# Screening of elemental crystals for a target bulk modulus

Among 12 elemental crystals, a crystal with a bulk modulus of 264.8 GPa, within 10.0 GPa, is sought. Candidates are calculated one after the other with PBE in SIESTA.

The following table lists the mean nearest-neighbour distance of the candidates, taken from earlier calculations.

| candidate | mean nearest-neighbour distance (Å) |
|---|---|
| Cr (bcc) | 2.468 |
| Mg (C2/m) | 3.165 |
| Ru (hcp) | 2.664 |
| Be (fcc) | 2.225 |
| Sn (I4/mmm) | 3.357 |
| Sb (Pm-3m) | 3.137 |
| Sb (R-3m) | 2.964 |
| C (I4/mmm) | 1.536 |
| Be (hcp) | 2.204 |
| Mo (bcc) | 2.741 |
| Au (I4/mmm) | 2.942 |
| Li (bcc) | 2.951 |

The selection is guided by a trend seen in earlier results for elemental crystals: where the mean nearest-neighbour distance is larger, the bulk modulus is mostly lower.

A first calculation was made for Ru, giving 316.5 GPa. That is too high, so the next candidate should have a larger mean nearest-neighbour distance: Au, with a mean nearest-neighbour distance of 2.942 Å. It gives 143.1 GPa. From a straight line through the last two points, the target is expected at a mean nearest-neighbour distance of about 2.747 Å. The run was made for Mo, whose mean nearest-neighbour distance of 2.741 Å is closest, giving 267.0 GPa. The result matches the target, 264.8 GPa, and this crystal is accepted. The search is completed after three runs.